Using PBE+D3(BJ) in GPAW, I calculate the band gap of one candidate at a time, looking among 11 crystals of space group Pm for a value of 1.159 eV within 0.100 eV. I used structures that had already been relaxed with PBEsol.

Each candidate's mean atomic mass is known in advance. The table gives it.

```
candidate       mean atomic mass (u)
Zn2Cd2Hg2Se3S3                    91
GaAlN2                            31
AlGa2InAs4                        73
Al3GaO6                           25
Al2GaInO6                         33
MgZn3S4                           44
AlGaIn6P8                         65
AlGaIn6N8                         56
Al5GaSb6                          78
Zn2CdSnO4                         53
AlGaIn6As8                        87
```

Earlier results for crystals of space group Pm show that those with a higher mean atomic mass mostly have a smaller band gap. I use this to guide the choice.

The search begins with AlGaIn6N8, with a band gap of 0.173 eV. Too low. I pick Al2GaInO6, with a lower mean atomic mass of 33 u, and get 2.609 eV. A linear estimate places the target at about 47 u in mean atomic mass. Among the remaining crystals, MgZn3S4 (44 u) is nearest. Its result is 2.408 eV. Too high. I pick Zn2CdSnO4, with a higher mean atomic mass of 53 u, and get 1.133 eV. This crystal meets the target, which ends the search after four runs.